This search concerns AlAs (zinc blende): which share of As replaced by P brings its maximum zone-centre vibration frequency to 393.65 cm⁻¹, within 3.00 cm⁻¹? Each run is a calculation with PBEsol in VASP. Calculations are possible at 0, 25, 50, 75 and 100 % and at no other settings.

The initial run at 0 % gives a value of 382.76 cm⁻¹. The first value, obtained at the extreme setting, falls short of the target. Only one side is left open, and the next run, with 25 %, gives 395.02 cm⁻¹. This agrees with the target of 393.65 cm⁻¹ within the tolerance. The search stops.